## Finding the biaxial strain in the (0001) plane that gives ScInN2 (R-3m) a set density

Search over biaxial strain in the (0001) plane for ScInN2 (R-3m): the density should come to 6.416 g/cm³ within 0.010 g/cm³. Calculations: PET-OMat-S, UPET 0.3.1. The available settings are -2.4, -1.6, -0.8 and 0 %, and no runs can be made at other values.

Initial setting -1.6 % gives 6.498 g/cm³.
The value so far is too high. Since stretching a crystal usually lowers its density, the next setting is 0 %, which gives 6.349 g/cm³.
From a linear estimate, the target lies at about -0.72 %. Running the nearest setting, -0.8 %: 6.422 g/cm³.
This meets the target within the tolerance, and no further runs are needed.

Runs, in the order made:

```
strain (%),density (g/cm³)
-1.6,6.498
0,6.349
-0.8,6.422
```